Search for the share of Sr replaced by Ca that gives SrO (rock salt) a target density

For SrO (rock salt), the share of Sr replaced by Ca is varied until the density equals 4.26 g/cm³ within 0.08 g/cm³. All runs use PBEsol in VASP. Only the settings 0, 25, 50, 75 and 100 % can be used for runs.

The search begins at 75 %, which gives 3.88 g/cm³.

The value is too low, and the direction to go is not yet clear. A second run at 25 % gives 4.71 g/cm³.

The last two runs, joined by a straight line, point to about 52 %. At 50 %, the nearest available, 4.31 g/cm³ is obtained.

This is within the tolerance of the target, and the search ends.

A summary of every run is given below, in the order of execution.

| share replaced (%) | density (g/cm³) |
|---|---|
| 75 | 3.88 |
| 25 | 4.71 |
| 50 | 4.31 |